We searched 13 crystals of space group P4/mmm that contain boron for one with a density of 2.11 g/cm³ (within 0.10 g/cm³). Candidates were calculated one after another with PBE in the unnamed plane-wave code.

Each candidate's mean atomic mass was available before the search:

\begin{tabular}{lr}
\hline
candidate & mean atomic mass (u) \\
\hline
Al2B2As & 30.1 \\
V2BN & 31.7 \\
OsB2Sb3 & 96.2 \\
CaScB2 & 26.7 \\
Li2TlB & 57.3 \\
Y2ZnB4 & 40.9 \\
B & 10.8 \\
HfBBr4 & 84.8 \\
Al2BN3 & 17.8 \\
Al2Ge3B3N & 35.4 \\
TiB2N3 & 18.6 \\
ZrAl3B3N & 27.3 \\
AlRu3B2 & 58.6 \\
\hline
\end{tabular}

The choice followed earlier results for crystals of space group P4/mmm that contain boron, in which a higher mean atomic mass was mostly accompanied by a higher density.

1. For V2BN, the first candidate, the result was 5.02 g/cm³.
2. The value was above the target. We moved to a lower mean atomic mass and took B (10.8 u), which gave 2.12 g/cm³.

With 2.12 g/cm³, B met the target of 2.11 g/cm³. The search took two runs.